This section looks for the thickness of a film with (100) faces at which the band gap of Al4GaAs5 (I-4) is 0.700 eV, within 0.010 eV. All runs use r2SCAN in VASP 6.6.1. Structures used here come from an earlier relaxation with PBEsol. The accessible settings are limited to 4.5, 9, 13.5 and 18 Å, and no intermediate values can be run.

Starting at 4.5 Å, the result is 0.193 eV. Because the opening run used the extreme setting and fell short of the target, the remaining options all lie on one side of it. Next in line is 9 Å, with a result of 0.696 eV. This meets the target of 0.700 eV within the tolerance, and no further runs are needed after two runs.